This section identifies which of 12 films with (100) faces reaches an ionisation energy of 7.4 eV to within 0.1 eV. Each candidate is calculated in turn with HSE06 in VASP. Structural relaxation had been carried out with PBEsol before the present calculations. The following table lists the band gap of the candidates, taken from earlier calculations.

\begin{tabular}{lrrr}
\hline
candidate & crystal structure & film & band gap (eV) \\
\hline
Al3SbAs2(100) & Imm2 & 4.1 Å & 2.5 \\
HfTiO4(100) & I-4m2 & 9.7 Å & 3.8 \\
HfWO4(100) & P2\_1 & 9.8 Å & 0.9 \\
Al6AsP4N(100) & – & 8 Å, N at the surface & 2.1 \\
Cs3H3Br2F4(100) & – & 9 Å, Br at the surface & 5.3 \\
Al4BSb5(100) & Imm2 & 8.4 Å & 1.1 \\
SiGe(100) & I-4m2 & 7.9 Å, H-capped & 1.8 \\
ZrGeO4(100) & I-4m2 & 3.8 Å & 5.0 \\
Si5Ge(100) & Imm2 & 7.8 Å, H-capped & 1.9 \\
SiO2(100) & P4\_12\_12 & 10.0 Å & 3.9 \\
CdPbS2(100) & Pmn2\_1 & 3.9 Å & 2.1 \\
Pb3TeSeS(100) & I4mm & 8.7 Å & 1.2 \\
\hline
\end{tabular}

The choice of candidates follows a trend from earlier results for films with (100) faces: a larger band gap mostly comes with a higher ionisation energy.

The calculation begins with SiO2(100) and yields 8.6 eV. The value is too high. We therefore turn to Al3SbAs2(100), whose band gap is smaller at 2.5 eV, and obtain 5.9 eV. A straight line through the last two results puts the target at a band gap of about 3.3 eV. Of the remaining candidates, HfTiO4(100) comes nearest (3.8 eV), and it gives 7.4 eV. The search is thus complete after three runs, with this crystal as the result.